This memo describes a search among 10 crystals that contain gallium for a crystal whose elastic constant C13 is 81.50 GPa, within 3.00 GPa. Each candidate is calculated in turn with PET-OMAD-S in UPET 0.3.1.

Previous calculations provide the volume per atom for all candidates, summarised here.

```
candidate,volume per atom (Å³)
AlGaBiAs (P3m1),27.0
AlGa2In2As5 (R3m),25.0
GaInP2 (R3m),22.7
GaCu2BS4 (I-4),15.9
Al3Ga2In2As7 (I-4m2),24.3
Sc2ZnGa (P4/mmm),18.0
Ga4InAs2N3 (R3m),16.3
AlGa5N6 (P3m1),11.2
Ga3Pt2 (P-3m1),16.3
GaAl3N4 (I-42m),10.7
```

Earlier results for crystals that contain gallium show that those with a larger volume per atom mostly have a lower elastic constant C13. This guides the choice of candidates.

The first candidate is AlGaBiAs, and its elastic constant C13 comes out at 30.28 GPa. This is too low, so the next candidate has a smaller volume per atom: Sc2ZnGa, whose volume per atom is 18.0 Å³. It gives 65.66 GPa. From the last two results, a straight line reaches the target at a volume per atom of roughly 14.0 Å³. The remaining candidate closest to this is GaCu2BS4, at 15.9 Å³, and it gives 79.53 GPa. This is the crystal the search was looking for.